Among 15 crystals of space group P4/mmm, I looked for one with a Fermi velocity of 3.09 ×10⁵ m/s (within 0.30 ×10⁵ m/s), calculating candidates one by one with revPBE in GPAW 26.7.0. Before these calculations, the structures were relaxed with a different method, PBE.

Each candidate's mean atomic mass, which was available beforehand, is given below.

| candidate | mean atomic mass (u) |
|---|---|
| HfGeN2 | 69.8 |
| ZnFe2Co | 59.0 |
| FeNi | 57.3 |
| Fe2CoSi | 49.7 |
| InFe2Co | 71.4 |
| MnFeNi2 | 57.0 |
| Ta2Cu | 141.8 |
| CuRu2 | 88.6 |
| AlFe2Co | 49.4 |
| AlFeNi2 | 50.1 |
| ZrHfN2 | 74.4 |
| Nb2Cu | 83.1 |
| GaFe2Co | 60.1 |
| Co2Cu | 60.5 |
| ZnPt | 130.2 |

Earlier results for crystals of space group P4/mmm show that those with a higher mean atomic mass mostly also have a higher Fermi velocity, and this is used to guide the choice of candidates.

Starting with Ta2Cu, the result is 4.42 ×10⁵ m/s. Since the result is above the target, I chose a crystal with a lower mean atomic mass, namely ZnPt (130.2 u), which gave 11.36 ×10⁵ m/s. For ZnPt, the outcome departed from the target instead of approaching it, indicating that the mean atomic mass is only a rough guide. Since the result is above the target, I chose a crystal with a lower mean atomic mass, namely AlFe2Co (49.4 u), which gave 2.38 ×10⁵ m/s. A linear estimate from the last two points places the target near a mean atomic mass of 55.8 u. The closest remaining candidate is MnFeNi2, at 57.0 u, which yielded 3.46 ×10⁵ m/s. That is too high, so the next candidate should have a lower mean atomic mass: AlFeNi2, at 50.1 u. It gave 3.15 ×10⁵ m/s. With this result, the crystal sought has been found, after five runs.